## Selection of crystals that contain aluminium by maximum zone-centre phonon frequency without LO shift

This search looked among 13 crystals that contain aluminium for one with a maximum zone-centre phonon frequency without LO shift of 518 cm⁻¹, within 10 cm⁻¹. Candidates were calculated one after another using SevenNet-l3i5+D3(BJ) in SevenNet.

The table below gives the known mean atomic mass of each candidate.

| candidate | structure | mean atomic mass (u) |
|---|---|---|
| LaScAl2O6 | P-3m1 | 33.38 |
| La2ScAlO6 | P4/mmm | 44.58 |
| AlInCu2O4 | Imm2 | 41.61 |
| ScAlGa2O6 | R3 | 30.74 |
| ScAl5N6 | R3 | 21.99 |
| YScAl2N4 | P4mm | 30.48 |
| AlB2N3 | P6_3/mmc | 15.10 |
| Al4Se3S | P3m1 | 47.11 |
| AlInP2 | R3m | 50.94 |
| Al4GeO8 | C2/m | 23.73 |
| YAlN2 | C2/m | 35.98 |
| Al4TeSe2S | P3m1 | 53.19 |
| YAl3O6 | R3 | 26.58 |

Earlier results for crystals that contain aluminium showed that those with a higher mean atomic mass mostly had a lower maximum zone-centre phonon frequency without LO shift. This guided the choice of candidates.

First, ScAl5N6 was calculated, giving 771 cm⁻¹.

To bring the value down, a higher mean atomic mass was needed. YAlN2, with a mean atomic mass of 35.98 u, came next and gave 665 cm⁻¹.

Since the value was too high, La2ScAlO6 was calculated next, as its mean atomic mass of 44.58 u was higher. The result was 753 cm⁻¹.

The result for La2ScAlO6 moved away from the target, against the rule of thumb, so the mean atomic mass was not all that mattered. The search continued. Being too high, this pointed to a crystal with a higher mean atomic mass. The choice was Al4TeSe2S, with 53.19 u, and it gave 516 cm⁻¹.

This was the crystal that had been looked for, and the search ended after four runs.